Which of 10 crystals of the NiAs type has a maximum zone-centre phonon frequency without LO shift of 271.1 cm⁻¹, within 10.0 cm⁻¹? The maximum zone-centre phonon frequency without LO shift is calculated for one candidate at a time. The calculations use r2SCAN in the unnamed plane-wave code.

Earlier calculations give the mean nearest-neighbour distance of each candidate. The table lists them.

| candidate | mean nearest-neighbour distance (Å) |
|---|---|
| InSn | 3.082 |
| NbN | 2.210 |
| InAs | 2.856 |
| GaAs | 2.674 |
| CoS | 2.310 |
| TiAs | 2.602 |
| MoP | 2.457 |
| NiSn | 2.563 |
| NiS | 2.364 |
| ZrS | 2.643 |

Earlier results cover crystals of the NiAs type. In them, the maximum zone-centre phonon frequency without LO shift is mostly lower where the mean nearest-neighbour distance is larger. This helps decide which candidate to try. The first candidate is CoS. Its maximum zone-centre phonon frequency without LO shift comes out at 326.2 cm⁻¹. This lies above the target. A larger mean nearest-neighbour distance should help. MoP is taken next, with a mean nearest-neighbour distance of 2.457 Å. The result is 457.6 cm⁻¹. Against the rule of thumb, MoP moved the result away from the target. The mean nearest-neighbour distance is not the only factor. The search continues. As the last result is too high, we move to GaAs, whose mean nearest-neighbour distance is larger at 2.674 Å, and obtain 161.2 cm⁻¹. A linear estimate from the last two results gives a mean nearest-neighbour distance of about 2.594 Å. TiAs is nearest among those left. Its mean nearest-neighbour distance is 2.602 Å, and it gives 269.5 cm⁻¹. The value lies within the tolerance. The crystal we wanted has been found.